**The search for a specified refractive index among crystals that contain zirconium**

Among 11 crystals that contain zirconium, we seek one with a refractive index of 2.192 (within 0.020). Candidates are calculated singly, with LDA in VASP 6.6.1, until one meets this. Earlier calculations give the band gap for every candidate, as set out in the following table.

```
candidate                  band gap (eV)
Zr2SnPbO6 (Pmm2)                   1.490
Sr2ZrPbO6 (P4/mmm)                 2.111
CaZrO3 (P3m1)                      3.559
Ba2ZrPbO6 (P4/mmm)                 1.687
Ca2ZrPbO6 (P4/mmm)                 2.292
ZrHfO4 (I-4m2)                     4.019
SrZrO3 (cubic perovskite)          3.286
BaSrZrPdO6 (F-43m)                 1.356
Ba2ZrSnO6 (Fm-3m)                  4.286
Sr2ZrPdO6 (Fm-3m)                  1.479
Li2ZrMoO6 (R-3)                    2.106
```

Within crystals that contain zirconium, earlier calculations suggest that a larger band gap usually comes with a lower refractive index. That tendency guides which candidate is tried next.

First, Li2ZrMoO6 is calculated, giving 2.521. The result is above the target. We therefore move to a larger band gap and take ZrHfO4 (4.019 eV), which gives 2.078. The last two results, taken on a straight line, point to a band gap of about 3.527 eV. We therefore take CaZrO3, whose band gap of 3.559 eV is nearest, and obtain 2.161. From the last two results, a straight line suggests a band gap of about 3.387 eV. The remaining candidate closest to this is SrZrO3 (3.286 eV), giving 2.151. The result for SrZrO3 runs against the expected tendency and moves away from the target. Other things besides band gap must play a part, so the search continues. Since the value falls short of the target, the next candidate should have a smaller band gap. This is Ca2ZrPbO6, at 2.292 eV, which yields 2.188. This is the crystal that was sought, so the search stops after five runs.